How the pressure sets the change in volume per atom of CdS (zinc blende)

We set out to find which pressure gives CdS (zinc blende) a change in volume per atom of -4.291 %, within 0.500 %, by calculating with PBEsol in VASP 6.6.1. The calculations can only be run at a fixed set of settings, however: 2, 4, 6 and 8 GPa.

At 8 GPa, the starting point, the result is -9.720 %. The search began at an extreme setting, and the result came out too low. That leaves settings on one side only. Trying 6 GPa next gives -7.744 %. Drawing a straight line through the two most recent results puts the target near 2.5 GPa. We run at 2 GPa, the closest setting on offer, and get -2.957 %. The linear estimate from the two latest runs is about 3.1 GPa. Running at 4 GPa, the nearest possible setting, gives -5.515 %. No setting meets the target of -4.291 %. It lies between the values for the adjacent settings 2 GPa and 4 GPa, and both fall outside the tolerance. 4 GPa comes closest, with -5.515 %. A simple linear interpolation puts the crossing point at around 3.0 GPa.